Goal: a strain normal to the plane of -0.593 % ± 0.060 % for Sc3AlN4 (I4/mmm), by varying the biaxial strain in the (001) plane. Calculations: PBEsol, Quantum ESPRESSO 7.5. The search is restricted to the settings -1, -0.5, +0.5 and +1 %.

At +0.5 %: -0.288 %. The value is too high. Since a crystal that is stretched in a plane usually gets thinner across it, the next setting is +1 %, which gives -0.569 %. The target of -0.593 % is met within the tolerance, and the search stops here.